### Worked example: choosing from crystals of space group Fm-3m by Debye temperature

The task is to find, among 13 crystals of space group Fm-3m, a crystal whose Debye temperature is 464.72 K within 10.00 K. Each candidate is calculated in turn with r2SCAN, using the unnamed code.

From earlier calculations, the mean nearest-neighbour distance of each candidate is already known, as listed below.

```json
[
  {"candidate": "TaAlPb2O6", "mean nearest-neighbour distance (Å)": 2.1053},
  {"candidate": "Ba2LiReO6", "mean nearest-neighbour distance (Å)": 2.1096},
  {"candidate": "Cs2SeBr6", "mean nearest-neighbour distance (Å)": 2.8751},
  {"candidate": "Cs2WCl6", "mean nearest-neighbour distance (Å)": 2.6622},
  {"candidate": "CaMnF6", "mean nearest-neighbour distance (Å)": 1.8581},
  {"candidate": "Ba2AlOsS6", "mean nearest-neighbour distance (Å)": 2.5728},
  {"candidate": "Ca2SiGeO6", "mean nearest-neighbour distance (Å)": 1.9500},
  {"candidate": "Ba2ZrTaO6", "mean nearest-neighbour distance (Å)": 2.2159},
  {"candidate": "Rb2SeBr6", "mean nearest-neighbour distance (Å)": 2.8481},
  {"candidate": "Ba2GaOsO6", "mean nearest-neighbour distance (Å)": 2.1568},
  {"candidate": "CoPt7", "mean nearest-neighbour distance (Å)": 2.7651},
  {"candidate": "Ba2InOsO6", "mean nearest-neighbour distance (Å)": 2.1769},
  {"candidate": "Cs2NaMoF6", "mean nearest-neighbour distance (Å)": 2.3081}
]
```

Among crystals of space group Fm-3m, a larger mean nearest-neighbour distance has mostly gone with a lower Debye temperature in earlier results, and this guides which candidate to try.

The search opens with Ba2InOsO6, which gives 451.76 K. Since the value is too low, we choose Ba2GaOsO6, with a smaller mean nearest-neighbour distance of 2.1568 Å, and obtain 470.48 K. This is the crystal that meets the target of 464.72 K, and we stop after two runs.